### Finding a target formation energy in crystals of two elements

Among 15 crystals of two elements, we look for a formation energy of -3.1575 eV/atom within 0.1000 eV/atom. Candidates are run one after another, with LDA in Quantum ESPRESSO 7.5. For each candidate, the mean nearest-neighbour distance is known from earlier calculations:

| candidate | structure | mean nearest-neighbour distance (Å) |
|---|---|---|
| V2Al | I4/mmm | 2.5210 |
| NiMo | WC type | 2.5934 |
| HgSb3 | Cu3Au type | 3.2893 |
| Ta2N | R-3m | 2.1589 |
| Ta2O5 | Cmmm | 1.9241 |
| TaMo | Cmmm | 2.7182 |
| RuSi | CsCl type | 2.5055 |
| Ta2O5 | Pmm2 | 1.9112 |
| CdSe | zinc blende | 2.6052 |
| Al2O3 | R-3 | 1.8401 |
| ScAg2 | I4/mmm | 2.8432 |
| PtW | P4/nmm | 2.6959 |
| YSi2 | P6/mmm | 2.5621 |
| BaSe2 | C2/c | 2.6881 |
| MnSe2 | Pa-3 | 2.3752 |

For crystals of two elements, those with a larger mean nearest-neighbour distance mostly have a higher formation energy. We use this to choose the next candidate.

We calculate HgSb3 first and get 0.2362 eV/atom. The value is above the target. We move to a smaller mean nearest-neighbour distance and try MnSe2 (2.3752 Å), which gives -0.3652 eV/atom. Above target. Al2O3 has a smaller mean nearest-neighbour distance, 1.8401 Å, and gives -3.3501 eV/atom. A line through the last two points suggests a mean nearest-neighbour distance of roughly 1.8746 Å. Among those left, Ta2O5 (Pmm2) is closest at 1.9112 Å and gives -3.2118 eV/atom. That is the crystal we were after. The search ends.